## The Debye temperature of crystals of space group Cm: locating a target value

Which of the 13 crystals of space group Cm has a Debye temperature of 229.35 K? A result within 10.00 K is accepted, and the Debye temperature is obtained for each candidate separately from PET-OMat-S calculations in UPET. Earlier calculations provide the mean nearest-neighbour distance for every candidate, as given in the following table.

```
candidate    mean nearest-neighbour distance (Å)
MnCrCd2Pt2                                  2.72
YSc2In3N6                                   2.30
Zn5Te2Se2S                                  2.48
Al4AsP3                                     2.39
TaMo3CN                                     2.12
Si8SnC3                                     2.05
Hf4TeSe2S5                                  2.60
Ta3NbN4O4                                   1.97
ScGa3In2N6                                  2.03
Mg2Cd2TeSe3                                 2.65
ScAl2GaN4                                   1.93
Ga5InAs5P                                   2.47
Zr3Hf2TiN4                                  2.19
```

Among crystals of space group Cm, a larger mean nearest-neighbour distance has mostly been found to go with a lower Debye temperature. The choice of candidates is guided accordingly.

A first calculation is made for Zn5Te2Se2S, giving 252.95 K. A value above the target calls for a crystal with a larger mean nearest-neighbour distance. The choice falls on Mg2Cd2TeSe3 (2.65 Å), which yields 198.84 K. If the last two results are joined by a straight line, the target corresponds to a mean nearest-neighbour distance of roughly 2.55 Å. Among those not yet calculated, Hf4TeSe2S5 (2.60 Å) is nearest, and the result is 225.50 K. This crystal is therefore the one sought, and the search is ended.